The task was to find the pressure that brought the mean nearest-neighbour distance of Li2HfPbSe4 (Pmm2) to 2.670 Å, within 0.002 Å. Calculations were done with WC in GPAW. Only the settings 0, 1, 2 and 3 GPa were accessible to the calculations.

Starting at 0 GPa, we obtained 2.703 Å. So far the value had been too high. As pressure usually brings the atoms closer together, the search continued at 1 GPa, where the result was 2.698 Å. The previous step fell short, so 3 GPa, further along, came next. It gave 2.671 Å. This met the target of 2.670 Å within the tolerance after three runs in total.

The table below lists all runs described above, in the order in which they were made.

```
pressure (GPa)  mean nearest-neighbour distance (Å)
0                                             2.703
1                                             2.698
3                                             2.671
```